### A target band gap among crystals that contain phosphorus

Among 10 crystals that contain phosphorus, which one reaches a band gap of 1.191 eV within 0.050 eV? The band gap is calculated for a single candidate at a time, using PBEsol+D3(BJ) in GPAW 26.7.0. We took the crystal structures as relaxed beforehand with r2SCAN. Each candidate comes with a known mean atomic mass, as listed below.

| candidate | mean atomic mass (u) |
|---|---|
| Cd3P2 (P-3m1) | 79.84 |
| Ga6SbAs4P (P3m1) | 72.56 |
| ZnGeAsP (I2_12_12_1) | 60.98 |
| Mg3P2 (P-3m1) | 26.97 |
| Al5P4N (Imm2) | 27.28 |
| NaZnP (P4/nmm) | 39.78 |
| Al6SbAs4P (C222) | 51.19 |
| AlIn2P3 (P3m1) | 58.26 |
| Al2InP3 (P3m1) | 43.62 |
| SnAsPS6 (R3) | 46.33 |

Previous results for crystals that contain phosphorus point to a simple trend, in which those with a higher mean atomic mass mostly have a smaller band gap. The choice of candidates follows this trend.

The first candidate is ZnGeAsP, and its band gap comes out as 0.747 eV. The result is below the target, so we pick a crystal with a lower mean atomic mass. Al2InP3, at 43.62 u, gives 1.205 eV. So this is the crystal in question, and no further candidates need to be checked.